Which crystal, of 11 crystals that contain zinc, reaches a minimum direct gap of 0.692 eV, within 0.100 eV? Candidates are calculated singly with PBE in GPAW. Atomic positions and cells were first relaxed with r2SCAN. Each candidate's mean atomic mass, known beforehand, is given below.

```
candidate           mean atomic mass (u)
ZnPbO2 (P4mm)                      76.14
Zn4CdSe4S (Imm2)                   72.19
Mg5ZnO6 (P31m)                     23.57
MgHf2ZnO6 (R3)                     54.27
BaZnAsF (P4/nmm)                   74.16
MgZnSi2O6 (C2/c)                   24.18
TiZnO3 (R-3)                       32.25
MgZnGe2O6 (Cm)                     33.09
ZnCdSe2 (P3m1)                     83.93
Zn2Al3InO8 (R-3m)                  32.47
MgZn8CdSe10 (P3m1)                 72.47
```

The choice is guided by earlier results for crystals that contain zinc: where the mean atomic mass is higher, the minimum direct gap is mostly smaller.

1. Starting with MgHf2ZnO6 gives 4.319 eV.
2. The last result is too high. A higher mean atomic mass points to ZnCdSe2 (83.93 u), which gives 0.724 eV.

This meets the target: ZnCdSe2, with 0.724 eV. Total: two runs.